The task is to identify which of 13 crystals that contain lanthanum has a formation energy of -2.258 eV/atom, within 0.100 eV/atom. The formation energy is calculated for one candidate at a time with PBE in VASP. Earlier calculations provide the volume per atom for each candidate. These values are given in the following table.

```
candidate              volume per atom (Å³)
LaMg2B (P6_222)                        21.9
LaPO4 (Cmcm)                           12.1
La2PtSiO6 (P4/mmm)                     12.6
LaGa4Fe9C (I4/mcm)                     13.5
La4Mn2FeCoSn4 (I-42m)                  25.3
LaGd3S6 (P3m1)                         24.8
La2Al16Co9 (Immm)                      14.9
BaLaGaO4 (I4mm)                        14.6
La2CuAgGe4 (P-4m2)                     22.7
LaYCo8B2 (P6/mmm)                      12.7
RbLaTi2O6 (P4/mmm)                     12.4
NaLaTi2O6 (Imm2)                       11.8
LaCo3Sn7 (R-3c)                        21.0
```

Previous results for crystals that contain lanthanum suggest that a larger volume per atom is mostly accompanied by a higher formation energy. The next candidate is chosen on this basis. The search begins with LaPO4. Its formation energy is calculated as -2.688 eV/atom. To raise the result, the next crystal has a larger volume per atom: LaGa4Fe9C, at 13.5 Å³. Its calculation gives -0.225 eV/atom. The linear estimate based on the last two results corresponds to a volume per atom of approximately 12.3 Å³. The next candidate is therefore RbLaTi2O6, with 12.4 Å³, which gives -3.020 eV/atom. A straight line through the last two results puts the target at a volume per atom of about 12.7 Å³. Of the remaining candidates, LaYCo8B2 comes nearest (12.7 Å³), and it gives -0.263 eV/atom. To lower the result, the next crystal has a smaller volume per atom: La2PtSiO6, at 12.6 Å³. Its calculation gives -2.275 eV/atom. This crystal matches the target of -2.258 eV/atom within the tolerance. The search ends after five runs.